We ask at which share of Sb replaced by P the shear modulus of GaIn3Sb4 (Amm2) reaches 19.06 GPa, within 0.20 GPa, and answer this with MACE-MPA-0 calculations in MACE. Runs are available at 0, 25, 50, 75 and 100 % and at no other settings.

Beginning at 25 %, we find 19.48 GPa. This is too high. We needed a second point to see which direction helps and chose 75 %, which gives 26.81 GPa. We had moved the wrong way, so the next run was placed at 0 %, on the other side. The result is 18.94 GPa. This meets the target of 19.06 GPa within the tolerance, which concludes the search.